### Finding a crystal with a set lattice parameter a among crystals with the rutile structure

Which of 9 crystals with the rutile structure reaches a lattice parameter a of 5.8185 Å, within 0.0900 Å? We answer this with PET-OMAD-S in UPET 0.3.1, calculating one candidate at a time. The following table gives the known mean atomic mass for all candidates.

| candidate | mean atomic mass (u) |
|---|---|
| TeO2 | 53 |
| WS2 | 83 |
| PbBr2 | 122 |
| PdF2 | 48 |
| SiS2 | 31 |
| PbCl2 | 93 |
| SnO2 | 50 |
| PbI2 | 154 |
| CaF2 | 26 |

For crystals with the rutile structure, earlier results link a higher mean atomic mass to a larger lattice parameter a in most cases, and the choice of the next candidate follows this trend. The search begins with PbI2, which gives 7.5238 Å. The result exceeds the target. We pick WS2, with a lower mean atomic mass of 83 u, and obtain 5.8042 Å. With this result inside the tolerance, the search is complete.